To find which of 14 crystals of three elements came to a minimum direct gap of 1.619 eV, within 0.200 eV, candidates were calculated singly in VASP with PBE+D3. Before these calculations, all structures had been relaxed with PBEsol. For all candidates, the mean atomic mass was known beforehand:

```
candidate,mean atomic mass (u)
MgZn3O4 (P3m1),35.6
MgZnO2 (R-3m),30.4
Ba2CdAs2 (Cmc2_1),107.4
MgZn3O4 (Amm2),35.6
RbTlO (P4/nmm),101.9
Al4GaAs5 (I-4),55.2
Al3InO6 (R32),29.2
Ba2PbO4 (I4/mmm),78.0
AgNO3 (R3c),34.0
Na4LiF5 (R-3m),19.4
LiAlO2 (R-3m),16.5
Al2B3P5 (Cm),24.1
K4NaCl5 (I4/m),35.7
AlGa5N6 (P3m1),38.3
```

The search was guided by a trend seen earlier for crystals of three elements: where the mean atomic mass was higher, the minimum direct gap was mostly smaller.

1. The calculation for Al3InO6, the starting candidate, gave 3.816 eV.
2. Too high. The search moved to a higher mean atomic mass and chose Al4GaAs5, at 55.2 u, which gave 1.643 eV.

The crystal therefore met the requirement, and the search stopped here.